Target: a band gap of 2.30 eV, within 0.09 eV, among 15 crystals that contain indium. Each candidate is calculated in turn with AM05 in VASP. Relaxation of the crystal structures had been carried out with PBEsol beforehand.

The mean atomic mass of every candidate is already known and is listed below.

| candidate | mean atomic mass (u) |
|---|---|
| ScInN2 (R-3m) | 46.95 |
| AlGa2In3Sb6 (C2) | 103.45 |
| InAu2 (P6_3/mmc) | 169.59 |
| Al3Ga2InN6 (P3m1) | 34.94 |
| In5Sn (C2) | 115.47 |
| AlIn2BN4 (Cm) | 40.43 |
| Ga2In2As3N (Pm) | 75.98 |
| Sc3Ga2InN6 (P3m1) | 39.43 |
| AlGa2InO6 (Cm) | 37.72 |
| Zr2InCuAu (Cmmm) | 111.56 |
| In3Ag5Se4 (Cm) | 99.97 |
| Al2InN3 (P6_3mc) | 35.13 |
| ScInSi2O7 (C2/c) | 29.81 |
| Zr2InCoAu (Cmmm) | 110.63 |
| AlGa2In3P6 (C2) | 58.06 |

Within crystals that contain indium, the mean atomic mass and the band gap have tended to move in opposite directions: those with a higher mean atomic mass mostly have a smaller band gap. This informs the choice.

The first candidate is AlGa2In3P6, and its band gap comes out as 1.26 eV.

With the result too low, the search moves to ScInSi2O7, whose mean atomic mass is 29.81 u, a lower value. It yields 3.65 eV.

A straight line through the last two results puts the target at a mean atomic mass of about 45.77 u. Of the remaining candidates, ScInN2 comes nearest (46.95 u), and it gives 0.96 eV.

On a linear estimate, the target corresponds to a mean atomic mass of about 38.41 u. Running AlGa2InO6, the closest remaining candidate at 37.72 u, gives 2.28 eV.

This is the crystal the search was looking for, so it ends here.